# Locating the wanted onset of strong absorption among crystals of three elements

Among 15 crystals of three elements, the workflow seeks one with an onset of strong absorption within 0.1 eV of 2.8 eV, calculating the onset of strong absorption with PBEsol in VASP 6.6.1 for one candidate at a time.

Earlier calculations give the band gap of each candidate:

| candidate | structure | band gap (eV) |
|---|---|---|
| ZrMo2O8 | C2/m | 2.760 |
| KHS | Pmc2_1 | 3.038 |
| ZnSnP2 | I-42d | 0.817 |
| ScCuS2 | I-42d | 1.087 |
| AlCuSe2 | P6_3/mmc | 0.868 |
| ZnCN2 | R-3m | 1.982 |
| Si5SnN8 | Pm | 2.954 |
| VAuO3 | R-3 | 0.437 |
| CaWSe4 | I4_1/a | 0.318 |
| Mn3WO6 | R-3 | 0.304 |
| SrTiO3 | cubic perovskite | 1.813 |
| LiNbO3 | P4mm | 1.797 |
| Ba3PbO4 | Amm2 | 1.762 |
| YCuS2 | P-4m2 | 1.221 |
| SrBi2O6 | P-31m | 1.257 |

In earlier results on crystals of three elements, band gaps and onsets of strong absorption mostly rise together, a larger band gap going with a higher onset of strong absorption. The search relies on this. ZnSnP2 comes first and gives 1.8 eV. The result lies below the target, so the search moves to a larger band gap. Ba3PbO4, at 1.762 eV, gives 2.8 eV. This is the crystal being looked for. The search ends after two runs.